At which share of Se replaced by S does the lattice parameter c of GaCuSe2 (I-42d) come to 10.86 Å, within 0.03 Å? This is determined below with MS-B86bl in VASP 6.6.1. The settings considered here are restricted to 0, 25, 50, 75 and 100 %.

The search is begun at 75 %, where 10.72 Å is found.

The value is too low. To determine which way the setting should be changed, a further run is performed at 100 %, which gives 10.55 Å.

A linear estimate from the last two runs places the target near 54 %. The closest setting available is 50 %, and it yields 10.86 Å.

The target is thus reached within the tolerance, and the search was completed after three runs.